The question is at which share of Ga replaced by B the mean nearest-neighbour distance of AlGaIn2Sb4 (Cm) reaches 2.5626 Å, within 0.0090 Å. It is answered by PBEsol calculations in VASP. The runs are restricted to 0, 33.3, 66.7 and 100 %.

A starting run at 100 % yields 2.5187 Å. Too low a value was returned by the first run, made at an extreme setting. This left settings on a single side, of which 66.7 % was taken next. It gave 2.5599 Å. With 2.5599 Å at 66.7 %, the target is reached. The search took two runs.